There are 11 crystals of space group P2_1/m to choose from, and the aim is a band gap of 1.38 eV, within 0.08 eV. Each candidate's band gap is computed separately at the r2SCAN+D3(BJ) level in VASP. From earlier work, the volume per atom is available for each of the candidates, and is collected in the following table.

```
candidate  volume per atom (Å³)
Sb4Se3S3                   26.1
AlB3P2N2                   13.2
W2Se3S                     19.9
MgSnO2                     15.6
AgCSN                      18.2
MoTe2                      25.6
MoSe2                      20.9
BiSbTe3                    34.0
V2O5                       11.2
HfS2                       19.6
NbBiTe4                    30.0
```

In earlier results for crystals of space group P2_1/m, the volumes per atom and band gaps have mostly moved in opposite directions, a larger volume per atom usually meaning a smaller band gap. The selection follows this pattern.

For W2Se3S, the first crystal calculated, the band gap is 1.06 eV. As the result falls short of the target, the next candidate should have a smaller volume per atom. MgSnO2, with 15.6 Å³, yields 2.02 eV. On a linear estimate from the last two results, the target corresponds to a volume per atom of roughly 18.5 Å³. The closest remaining candidate is AgCSN, at 18.2 Å³, which yields 2.33 eV. Against expectation, AgCSN lies further from the target than before, which shows that the volume per atom alone does not decide the outcome. We proceed with the search. Being too high, the result points towards a larger volume per atom. The choice falls on HfS2 (19.6 Å³), which gives 1.38 eV. This is the crystal that was looked for, and no further candidates need be examined.